A screen of crystals of space group Cc for a given minimum direct gap

The task is to find a crystal with a minimum direct gap of 2.26 eV, within 0.10 eV. There are 10 crystals of space group Cc to choose from. We calculate them one by one with r2SCAN in GPAW. We did not relax the structures again. They had been relaxed with PBEsol before. For each candidate we already know the mean atomic mass:

```
candidate  mean atomic mass (u)
Cu2GeS3                   49.32
Al2Te3                    87.35
Mg2SiGeO6                 24.53
Al2Se3                    58.18
SiO2                      20.03
Al2S3                     30.03
Al2GaSb3                  81.49
SiGe                      50.36
Al2GaAs3                  58.08
Al2GaP3                   36.10
```

Earlier results for crystals of space group Cc show a pattern. Those with a higher mean atomic mass mostly have a smaller minimum direct gap. We use this to choose the next candidate.

We begin with SiGe and obtain 0.85 eV. This is too low. So we pick a crystal with a lower mean atomic mass: Al2S3, with 30.03 u. It gives 3.49 eV. A linear estimate through the two most recent results gives a mean atomic mass of about 39.50 u. Of the candidates still available, Al2GaP3 lies nearest at 36.10 u, and its result is 2.28 eV. The result is close enough to 2.26 eV, and the search stops here.